# Candidates from crystals of space group P-1 with a prescribed formation energy

We sought, among 11 crystals of space group P-1, a crystal with a formation energy of -0.40 eV/atom, within 0.07 eV/atom. The formation energy was calculated for one candidate at a time with PBEsol in VASP 6.6.1. The table below gives the mean nearest-neighbour distance of each candidate, taken from earlier calculations.

| candidate | mean nearest-neighbour distance (Å) |
|---|---|
| K4PbO4 | 2.34 |
| Na2CaZrO4 | 2.19 |
| TiGeTe4O12 | 1.90 |
| Sr2ZrHfP4 | 2.71 |
| TiSnSe4O12 | 1.75 |
| V2GaBiO8 | 1.82 |
| AlAgPt2F12 | 1.90 |
| Ba2Si3Ge | 2.68 |
| ZnCuH4S2O10 | 1.38 |
| Ge2Sb2Te5 | 2.88 |
| Cs2SiTe4 | 2.87 |

Earlier results for crystals of space group P-1 show that those with a larger mean nearest-neighbour distance mostly have a higher formation energy, and this trend was used to guide the choice of candidates.

For TiGeTe4O12, taken first, the result is -1.55 eV/atom. As the result falls short of the target, we turned to Ba2Si3Ge, whose mean nearest-neighbour distance is larger (2.68 Å). The calculated value is -0.42 eV/atom. This crystal meets the requirement, and no further candidates were examined.